Searching crystals that contain zinc for a target formation energy

We search 10 crystals that contain zinc for one with a formation energy of -0.421 eV/atom, within 0.070 eV/atom, computing candidates one by one with PBE in VASP 6.6.1.

For each candidate, the mean nearest-neighbour distance from earlier calculations is as follows.

| candidate | structure | mean nearest-neighbour distance (Å) |
|---|---|---|
| Mg2Zn2AgAu | P-6m2 | 2.7310 |
| Zn4SeS3 | P3m1 | 2.3706 |
| Zn2Cd3Te5 | Imm2 | 2.7457 |
| La2ZnPd | P4/mmm | 3.2102 |
| Mg3Zn3As4 | P-42m | 2.6083 |
| Mg2Zn3Cd2HgTe8 | Cm | 2.7342 |
| ZnAlPt6 | P4/mmm | 2.7624 |
| ZnAl2Se4 | spinel | 2.5150 |
| Mg3ZnGe4O12 | C2 | 1.8220 |
| HfZnCdGeO6 | R3 | 1.9854 |

For crystals that contain zinc, earlier results mostly pair a larger mean nearest-neighbour distance with a higher formation energy. Candidates are picked with this in mind. We start with ZnAl2Se4, which gives -0.802 eV/atom. With the result too low, we turn to Zn2Cd3Te5, which has a larger mean nearest-neighbour distance (2.7457 Å). Result: -0.452 eV/atom. With this result, the crystal that was looked for is found after two runs.